This memo tracks a search: for MnFeNi6 (P4/mmm), what share of Ni replaced by Pt brings the density to 12.19 g/cm³ within 0.30 g/cm³? Each run uses PBE in VASP. Keep in mind that the calculations can only be done at 0, 33.3, 41.7, 75 and 100 %.

At 75 %, the first result is 15.74 g/cm³. Too high so far. One run is not enough to know which way to go, so a second one at 100 % follows, giving 17.68 g/cm³.

The straight line through the two most recent runs hits the target around 29.3 %. At 33.3 %, the nearest available setting, we get 12.09 g/cm³. Close enough to the target of 12.19 g/cm³, so we are done after three runs.